One by one, 12 crystals of space group I-4m2 are calculated with PBEsol in VASP, with the goal of finding a Young's modulus of 165.4 GPa within 5.0 GPa. The mean nearest-neighbour distance of every candidate is already known from earlier calculations and is collected below.

| candidate | mean nearest-neighbour distance (Å) |
|---|---|
| Ga2CuPS2 | 2.298 |
| Al2GaSb3 | 2.662 |
| Lu2VPO8 | 1.733 |
| ZrSiGeSnO8 | 1.766 |
| AlGa4Sb5 | 2.651 |
| Al5Sb2P3 | 2.451 |
| Hg5SeS4 | 2.563 |
| Ga2BP3 | 2.190 |
| AlGa2P2N | 2.190 |
| MgHg2S3 | 2.498 |
| Al3As2N | 2.213 |
| Ga2AgAsS2 | 2.376 |

For crystals of space group I-4m2, earlier results indicate that the Young's modulus is mostly lower where the mean nearest-neighbour distance is larger. This relation helps in choosing which candidate to try. We begin with ZrSiGeSnO8, for which the calculation gives 226.3 GPa. Being above the target, this result leads us to Ga2BP3, which has a larger mean nearest-neighbour distance of 2.190 Å. The calculation returns 168.2 GPa. That crystal meets the target within the tolerance, so the search concludes here, having taken two runs.